**ZrHf4Se10 (single layer): finding the biaxial strain in its plane that gives the wanted mean nearest-neighbour distance**

At what biaxial strain in its plane does the mean nearest-neighbour distance of ZrHf4Se10 (single layer) reach 2.70 Å, within 0.01 Å? We answer this with PBEsol calculations in CP2K. Keep the available settings in mind. They are 0, +1.2, +2.4 and +4.8 %, and nothing in between.

First run: at +2.4 %, we get 2.68 Å.

The last value was too low. Since stretching a crystal usually moves its atoms apart, the right move is toward +4.8 %. The result there is 2.70 Å. This is close enough to the target of 2.70 Å, and we stop after two runs.